# A target elastic constant C33 among crystals that contain bismuth

Which of 11 crystals that contain bismuth has an elastic constant C33 of 83 GPa, within 9 GPa? The elastic constant C33 is calculated with MACE-MPA-0 in MACE, one candidate at a time. The table lists the formation energy for each candidate, taken from earlier calculations.

```
candidate    structure  formation energy (eV/atom)
NiRuBi2          P-3m1                      0.1268
ScIn2BiO6        P-3m1                     -2.0254
HgSiBiN           P3m1                      0.4424
LaMgBiSb        P4/nmm                     -0.7162
LiSn2BiO6       P4/mmm                     -1.5326
NiPdBi2          P-3m1                     -0.1825
Al8Bi3Sb3P2       P3m1                     -0.1119
GaCu2BiO4        P-3m1                     -1.0893
RbBiSe2           R-3m                     -0.8014
NaLaBi          I4/mmm                     -0.4954
NbSi2BiO8        I-4m2                     -2.4360
```

The choice rests on earlier results for crystals that contain bismuth, in which a higher formation energy mostly comes with a lower elastic constant C33. The first calculation, for GaCu2BiO4, gives 272 GPa. Since the value is too high, HgSiBiN follows, with its higher formation energy of 0.4424 eV/atom. The result is 87 GPa. Its result matches the target of 83 GPa within the tolerance, and the search stops after two runs.